The aim is to locate the pressure for which the maximum zone-centre phonon frequency without LO shift of NiPtSi2 (Pmc2_1) comes to 410.7 cm⁻¹ within 2.0 cm⁻¹, using r2SCAN in the unnamed code. We can run the calculation at 0, 5, 10 and 15 GPa and at no other setting.

The first run, at 5 GPa, gives 423.2 cm⁻¹.
The result lies above the target, and a second run at 0 GPa is needed to see which way the value moves. It comes out at 409.9 cm⁻¹.
That meets the target within the tolerance, so we can stop here.
For exactly 410.7 cm⁻¹, the interpolation between runs points to roughly 0.30 GPa.